# Selection among films that contain gallium by ionisation energy

The aim is to identify, among 11 films that contain gallium, a crystal whose ionisation energy is 5.602 eV within 0.060 eV. Candidates are calculated sequentially with HSE06@PBE, using GPAW. The crystal structures had been relaxed beforehand with PBE. For each candidate, the band gap from earlier calculations is given in the following table.

| candidate | crystal structure | film | band gap (eV) |
|---|---|---|---|
| Al2GaAs3(100) | Imm2 | 8.1 Å | 1.82 |
| Al2Ga2PN3(110) | Fmm2 | 9.5 Å | 1.70 |
| AlGaIn2N4(010) | Cm | 6.7 Å | 1.95 |
| Al2GaAsN2(100) | P2_1 | 10.3 Å | 2.29 |
| Ga2SeS2(100) | Imm2 | 7.5 Å | 3.21 |
| Al2GaAs2P(010) | Imm2 | 18.0 Å | 1.69 |
| LiGaAsI(11-20) | R3m | 8.3 Å | 2.04 |
| GaAlAs2(11-20) | P3m1 | 4.0 Å | 2.60 |
| Ga3InP4(11-20) | P3m1 | 4.0 Å | 2.68 |
| Ga3InO6(0001) | – | 9 Å, In at the surface | 3.26 |
| AlGa2Sb3(100) | Imm2 | 4.4 Å | 1.68 |

The selection relies on a trend seen in earlier results for films that contain gallium: a larger band gap mostly accompanies a higher ionisation energy.

The first calculation, for GaAlAs2(11-20), gives 6.038 eV.

With the value too high, the next choice is LiGaAsI(11-20), whose band gap of 2.04 eV is smaller. The calculation gives 5.561 eV.

The result agrees with the target of 5.602 eV within the tolerance, and this crystal is therefore the one that was sought.